Which biaxial strain in its plane brings the minimum direct gap of WMoSe4 (single layer) to 1.642 eV, within 0.020 eV? GFN1-xTB calculations in tblite 0.8.0 are made at several settings to find out. The available settings are limited to 0, +1, +2 and +4 %.

The search starts at +4 %, which gives 1.195 eV. The starting setting lay at the limit of the range, and its value was below the target. All remaining candidates lay on one side of it. +1 % was tried next and gave 1.517 eV. A linear estimate from the last two results puts the target near -0.2 %. The closest setting is 0 %, which gives 1.642 eV. The value is close enough to the target, so no further run is needed. The search took three runs.